**Tuning the density of TaReMo2S8 (P2/m) through the pressure**

The pressure is varied until the density of TaReMo2S8 (P2/m) lies within 0.02 g/cm³ of 6.43 g/cm³. The density is obtained with r2SCAN+D3(BJ) in VASP. Only the settings 0, 1.5, 3 and 4.5 GPa are available for calculation.

The first run, at 0 GPa, gives 6.24 g/cm³. The search has so far given a value that is too low. We used the fact that pressure raises the density to choose the next setting. That setting is 3 GPa. The result is 6.58 g/cm³. Drawing a straight line through the last two runs gives about 1.7 GPa. At 1.5 GPa, the nearest available setting, the result is 6.42 g/cm³. This is within the tolerance. The search is complete.